The question here is which of 12 crystals that contain cobalt has a maximum zone-centre phonon frequency without LO shift of 245.2 cm⁻¹, within 9.0 cm⁻¹. The maximum zone-centre phonon frequency without LO shift is calculated one candidate at a time with MACE-MPA-0 in MACE.

The table below gives the mean nearest-neighbour distance of the candidates, as obtained in earlier calculations.

```
candidate,structure,mean nearest-neighbour distance (Å)
Al5Co2PtRu2,P4mm,2.5399
CoNiSi2P2,R3m,2.3199
Cd2Co3Ni3C2,Pmmm,2.0734
Fe2CoNi,P3m1,2.5266
CoAuSiGe,Pmn2_1,2.4052
TiCoBi,half-Heusler,2.6072
Co8Si7Ge,Cm,2.2870
TiCo2RuSi8,Pmm2,2.3254
MnCoPdPt,Pmmm,2.6889
Co2NiSi6,I4/mmm,2.3195
MnCoSeC,Pmn2_1,2.0178
Ti6CoCu,P-6m2,2.6910
```

In earlier results for crystals that contain cobalt, crystals with a larger mean nearest-neighbour distance were mostly found to have a lower maximum zone-centre phonon frequency without LO shift. This is taken into account when selecting the next candidate.

For MnCoPdPt, the first crystal calculated, the result is 210.1 cm⁻¹.

This is too low, so a crystal with a smaller mean nearest-neighbour distance is next: TiCoBi, whose mean nearest-neighbour distance is 2.6072 Å. It gives 239.4 cm⁻¹.

It matches the target of 245.2 cm⁻¹ within the tolerance, and the search stops after two runs.